### Crystals of space group P3m1 screened for a target minimum direct gap

The task is to find, among 8 crystals of space group P3m1, one whose minimum direct gap equals 1.062 eV within 0.040 eV. Calculations with SCAN in GPAW 26.7.0 are done one candidate at a time. The structures used here come from an earlier relaxation with r2SCAN+D3(BJ). Each candidate is listed with its mean atomic mass, which is known beforehand.

| candidate | mean atomic mass (u) |
|---|---|
| Ga3InSe4 | 80 |
| GaTlS2 | 85 |
| Ga3InTe4 | 104 |
| Ga3InS4 | 57 |
| ScInSe3 | 79 |
| WMoSe2S2 | 84 |
| ScInS3 | 51 |
| Ga4Se3S | 68 |

We draw on earlier results for crystals of space group P3m1. In these, a higher mean atomic mass usually comes with a smaller minimum direct gap. The search is guided accordingly. The first candidate is ScInSe3. Its minimum direct gap comes out as 1.513 eV. This is too high. The next candidate should have a higher mean atomic mass. We take Ga3InTe4, with a mean atomic mass of 104 u. It gives 0.648 eV. The value is too low. A lower mean atomic mass is called for, so GaTlS2 comes next (85 u). The result is 0.664 eV. The result lies below the target. We therefore turn to a crystal with a lower mean atomic mass: Ga3InSe4, at 80 u. Its value is 1.038 eV. This meets the target. The value for Ga3InSe4 is 1.038 eV, close enough to 1.062 eV. The search took four runs.